Finding a target density among crystals that contain vanadium

Using ABINIT 10.8.3 with LDA, we calculate the density of 13 crystals that contain vanadium one at a time, until one reaches 11.2 g/cm³ within 0.3 g/cm³. The table below lists the mean atomic mass of each candidate, which is already known.

```json
[
  {"candidate": "V3Ir (Pm-3n)", "mean atomic mass (u)": 86},
  {"candidate": "MgVPO6 (Cm)", "mean atomic mass (u)": 22},
  {"candidate": "NbVN2 (P-6m2)", "mean atomic mass (u)": 43},
  {"candidate": "BiVO4 (I4_1/a)", "mean atomic mass (u)": 54},
  {"candidate": "VB2 (P6/mmm)", "mean atomic mass (u)": 24},
  {"candidate": "VC (P6_3/mmc)", "mean atomic mass (u)": 31},
  {"candidate": "VSi2 (P6_422)", "mean atomic mass (u)": 36},
  {"candidate": "VC (rock salt)", "mean atomic mass (u)": 31},
  {"candidate": "VCoSi (half-Heusler)", "mean atomic mass (u)": 46},
  {"candidate": "VAlFe2 (Heusler)", "mean atomic mass (u)": 47},
  {"candidate": "ZrVC2 (P4/mmm)", "mean atomic mass (u)": 42},
  {"candidate": "TaV (CsCl type)", "mean atomic mass (u)": 116},
  {"candidate": "Ta3V (Fm-3m)", "mean atomic mass (u)": 148}
]
```

Earlier results for crystals that contain vanadium show that those with a higher mean atomic mass mostly have a higher density. We use this to guide the choice of candidates.

The calculation for VAlFe2 comes first and gives 7.2 g/cm³.

Since the value is too low, the next candidate should have a higher mean atomic mass. We take V3Ir, with 86 u, which gives 11.1 g/cm³.

Since this falls within the tolerance, this crystal is the answer, found after two runs.